This section looks for the biaxial strain in the (0001) plane that gives Si3SnC4 (P3m1) a minimum direct gap of 2.285 eV, within 0.020 eV. All runs use PBE+D3(BJ) in PySCF. The crystal structures had been relaxed with PBEsol before these calculations. Calculations are available only at -3, -1.5, 0, +1.5 and +3 %.

At 0 %, the first run gives 2.617 eV.

The value so far is above the target. The direction of change is not yet known. A second run at +3 % gives 2.749 eV.

The direction was wrong. The next setting is -1.5 %, on the opposite side. It yields 2.463 eV.

By a straight line through the last two results, the target lies at about -4.3 %. Of the available settings, -3 % is nearest. It yields 2.272 eV.

This value is close enough to the target. The search is complete.